### Screening band gaps of crystals that contain titanium

This entry looks for a band gap of 0.416 eV, to within 0.100 eV, among 15 crystals that contain titanium, calculating one candidate at a time with r2SCAN+D3(BJ) in the unnamed plane-wave code. Formation energies for each candidate, from earlier calculations:

\begin{tabular}{lrr}
\hline
candidate & structure & formation energy (eV/atom) \\
\hline
TiMoTe2Se2 & P3m1 & -0.7093 \\
Hf3TiO8 & Immm & -3.6602 \\
Ca2ZrTiO6 & I4/m & -3.5179 \\
Zr3TiSe4S4 & Cm & -1.6384 \\
Ti4BrN4Cl3 & Fmm2 & -1.8181 \\
TiV2C2 & R-3m & -0.7905 \\
ZrTiS4 & C2/m & -1.7121 \\
Ba2TiSiO6 & Fm-3m & -3.1895 \\
LiTi4CuAg2 & P4mm & -0.0267 \\
ZrTiSe6 & Pm & -1.0955 \\
TiNb & Cmmm & 0.0436 \\
BaSrTi2O6 & Cm & -3.4789 \\
Zr3TiSe8 & Pmm2 & -1.3672 \\
Ti4Al5Ag & P4/mmm & -0.3872 \\
TiWO5 & I4mm & -2.5393 \\
\hline
\end{tabular}

Earlier results for crystals that contain titanium show that those with a higher formation energy mostly have a smaller band gap. This guides the choice among the candidates.

First candidate: TiMoTe2Se2, with a band gap of 0.000 eV. Too low. Next is ZrTiSe6, which has a lower formation energy (-1.0955 eV/atom), giving 0.386 eV. Close enough to 0.416 eV. This crystal is the one, found after two runs.